We ask at which biaxial strain in the (100) plane the density of FeCo2NiB2 (Fmm2) reaches 8.43 g/cm³, within 0.01 g/cm³, and answer with PBEsol calculations in VASP. Runs are available at -3, -2, -1 and 0 % and at no other setting.

A first calculation at 0 % gives 8.28 g/cm³. With the value too low, the study turns to the side that the physics favours, because stretching a crystal usually lowers its density. It runs -2 % and obtains 8.43 g/cm³. The value is close enough to the target, so the search concludes after two runs.